Which of these 12 oxygen vacancies has a defect formation energy of 6.177 eV, within 0.100 eV? We find out by running PBE in CP2K on one candidate at a time.

Here is the maximum shift of a host atom for each candidate, taken from earlier calculations.

```json
[
  {"candidate": "TaAsO5", "crystal structure": "Pnma", "defect": "O vacancy (site 4 of 4), cell of 27 atoms", "max. shift of a host atom (Å)": 2.5},
  {"candidate": "ZrHf3O8", "crystal structure": "Pmm2", "defect": "O vacancy (site 6 of 6), cell of 23 atoms", "max. shift of a host atom (Å)": 0.1},
  {"candidate": "ZrTiPb2O6", "crystal structure": "Pmm2", "defect": "O vacancy (next to 2 Ti), cell of 29 atoms", "max. shift of a host atom (Å)": 0.3},
  {"candidate": "Mg2GeO4", "crystal structure": "Imma", "defect": "O vacancy (site 4 of 4), cell of 27 atoms", "max. shift of a host atom (Å)": 0.2},
  {"candidate": "ZrHfO4", "crystal structure": "Pc", "defect": "O vacancy (site 2 of 4), cell of 23 atoms", "max. shift of a host atom (Å)": 0.1},
  {"candidate": "Zr3HfO8", "crystal structure": "Immm", "defect": "O vacancy (site 1 of 3), cell of 23 atoms", "max. shift of a host atom (Å)": 0.1},
  {"candidate": "YAuO2", "crystal structure": "P6_3/mmc", "defect": "O vacancy, −1.5% biaxial strain in the (0001) plane, cell of 31 atoms", "max. shift of a host atom (Å)": 0.8},
  {"candidate": "BaZr2PbO6", "crystal structure": "Amm2", "defect": "O vacancy (3-fold site), cell of 29 atoms", "max. shift of a host atom (Å)": 0.3},
  {"candidate": "HfSiO4", "crystal structure": "F-43m", "defect": "O vacancy, cell of 23 atoms", "max. shift of a host atom (Å)": 0.3},
  {"candidate": "HfSiSn2O8", "crystal structure": "Cmm2", "defect": "O vacancy (site 4 of 4), cell of 23 atoms", "max. shift of a host atom (Å)": 0.6},
  {"candidate": "LiTi2BiO6", "crystal structure": "Pmm2", "defect": "O vacancy (next to 2 Li and 2 Ti), cell of 29 atoms", "max. shift of a host atom (Å)": 0.4},
  {"candidate": "ZrTi2Pb3O9", "crystal structure": "Pmm2", "defect": "O vacancy (site 5 of 6), cell of 29 atoms", "max. shift of a host atom (Å)": 0.1}
]
```

For oxygen vacancies, earlier results tell us something useful: when the maximum shift of a host atom is larger, the defect formation energy is mostly lower. So we let the maximum shift of a host atom steer the search. The first candidate is the O vacancy in TaAsO5, which gives 1.430 eV. That is too low, so we pick a crystal with a smaller maximum shift of a host atom: the O vacancy in LiTi2BiO6, at 0.4 Å, which gives 5.930 eV. That lands too low. We choose the O vacancy in ZrTiPb2O6, which has a smaller maximum shift of a host atom of 0.3 Å, and get 4.254 eV. The result for the O vacancy in ZrTiPb2O6 moves away from the target, against the rule of thumb, so maximum shift of a host atom is not all that matters. We keep searching. Since we're below the target, we try the O vacancy in ZrHf3O8, with its smaller maximum shift of a host atom of 0.1 Å. It gives 6.179 eV. That is the one we want, so we stop the search after four runs.